**Matching a wanted formation energy among crystals of space group F-43m that contain silicon**

One by one, 8 crystals of space group F-43m that contain silicon can be calculated with LDA in VASP 6.6.1. The question is which of them has a formation energy of -0.29 eV/atom, within 0.02 eV/atom. The table shows the volume per atom for every candidate, taken from earlier calculations.

```
candidate,volume per atom (Å³)
FeCoRuSi,11.35
FeCoRhSi,11.44
MnFeCoSi,10.32
Fe4SiGeO8,9.71
FeCoIrSi,11.66
Si7SnC8,10.83
LiCoIrSi,10.82
Si7Ge8Sn,21.64
```

Among crystals of space group F-43m that contain silicon, a larger volume per atom has mostly gone with a higher formation energy in earlier results, and the search uses this to pick candidates.

For FeCoRuSi, the first candidate, the result is -0.33 eV/atom. That is too low, so the next candidate should have a larger volume per atom: FeCoIrSi, at 11.66 Å³. It gives -0.29 eV/atom. That is close enough to the target to end the search, after two runs, with this crystal.